# Screening of films with (111) faces for a target net spin moment per atom

The objective was a net spin moment per atom of 1.63 μB, within 0.08 μB, from one of 10 films with (111) faces. Candidates were calculated one after another in SIESTA 5.4.2 with revPBE. The structures were not relaxed in these runs. They had been relaxed earlier with PBEsol. The table below records the density of states near the Fermi level of each candidate, as obtained in earlier calculations.

| candidate | crystal structure | film | DOS within 0.2 eV of the Fermi level (states/eV per atom) |
|---|---|---|---|
| Mn6Fe9Pt5(111) | – | 11 Å, Mn at the surface | 1.1 |
| VNi2Si3(111) | – | 12 Å, V at the surface | 0.6 |
| Fe3Pt(111) | Cu3Au type | 8.5 Å | 1.1 |
| Fe2Ni3Pt3(111) | – | 8 Å, Pt at the surface | 0.7 |
| Fe2Ni3Pd3(111) | – | 8 Å, Pd at the surface | 0.7 |
| K2MoCl6(111) | Fm-3m | 16.8 Å | 0.6 |
| Fe2Co3Ni3(111) | – | 8 Å, Co at the surface | 0.9 |
| Co(111) | fcc | 4.0 Å | 0.7 |
| FeNi3(111) | – | 8 Å, Ni at the surface | 0.8 |
| Fe9Pt5Ru6(111) | – | 11 Å, Ru at the surface | 1.3 |

Among films with (111) faces, earlier data showed density of states near the Fermi level and net spin moment per atom mostly rising together: a higher density of states near the Fermi level usually meant a larger net spin moment per atom. Candidates were picked accordingly.

A first calculation for FeNi3(111) returned 1.22 μB. Since the value fell short of the target, Fe2Co3Ni3(111) was chosen for its higher density of states near the Fermi level of 0.9 states/eV per atom. The result was 1.59 μB. The search ended with Fe2Co3Ni3(111), whose result of 1.59 μB met the target. It required two runs in all.